The share of Na replaced by Li is sought at which the lattice parameter c of NaVO3 (C2/c) comes to 5.880 Å, to within 0.009 Å. Runs use PBEsol with VASP 6.6.1. The entries for this crystal cover 0, 25, 50 and 75 % and no other settings.

First run: 0 %, giving 5.897 Å.

Because the first run, at the end of the range, gave too high a value, all remaining candidates lie on one side. The next is 25 %, with a result of 5.850 Å.

Neither 0 % nor 25 %, two neighbouring settings, gives a result within the tolerance, although the target of 5.880 Å lies between them. Setting 0 % is closer, with 5.897 Å. The target would be reached at about 9 % on a straight line between the two.